In this protocol the biaxial strain in the (10-10) plane is varied until the density of La2CdAu4Ge (R-3m), calculated with PBEsol in VASP, matches 11.51 g/cm³ within 0.01 g/cm³. The setup permits computations at 0, +0.8, +1.6 and +2.4 %, and no further settings are included in the series.

A first calculation at +1.6 % gives a value of 11.59 g/cm³.

As the current result is too high and stretching a crystal usually lowers its density, the search continues on the side this indicates, with +2.4 %. That run gives 11.51 g/cm³.

That is close enough to the target, so the search stops at this point, having taken two runs.